## The share of La replaced by Li at which La (fcc) reaches a chosen volume per atom

The aim of this search is to find the share of La replaced by Li at which the volume per atom of La (fcc) reaches 31.48 Å³, within 0.70 Å³. The question is answered with PBEsol calculations in Quantum ESPRESSO. Runs can be carried out only at 0, 25, 50, 75 and 100 %, so the answer has to be found among these settings.

The first calculation, at 50 %, gives 27.88 Å³.

The result so far is too low, but with only one point the direction of change is not yet known. A second run at 100 % gives 20.18 Å³.

Drawing a straight line through the last two runs places the target near 27 %. The closest setting that can be used is 25 %, and there the result is 31.37 Å³.

This is close enough to the target to end the search, which took three runs in total.

The runs discussed so far are summarised in the table below, which keeps the order in which they were performed.

\begin{tabular}{lr}
\hline
share replaced (\%) & volume per atom (Å³) \\
\hline
50 & 27.88 \\
100 & 20.18 \\
25 & 31.37 \\
\hline
\end{tabular}